Finding the pressure that gives ZrO2 (P2_1/c) a target lattice parameter a

This workflow looks for the pressure that brings the lattice parameter a of ZrO2 (P2_1/c) to 5.1895 Å, with a tolerance of 0.0070 Å. The calculations use rigid-ion Morse in LAMMPS. Only the settings 0, 3, 6 and 12 GPa can be computed.

The search starts at 12 GPa, where the result is 5.0885 Å.

So far the value is too low. It is known that pressure usually shortens the lattice parameters, and this points to 3 GPa as the next setting. The run there returns 5.1720 Å.

A straight line through the last two runs reaches the target at about 1.1 GPa. The nearest available setting is 0 GPa, which gives 5.2067 Å.

Since 0 GPa and 3 GPa are neighbours among the available settings and their results bracket 5.1895 Å without either being within the tolerance, no setting satisfies the search. The best available is 0 GPa, at 5.2067 Å. Linear interpolation gives about 1.5 GPa for the target.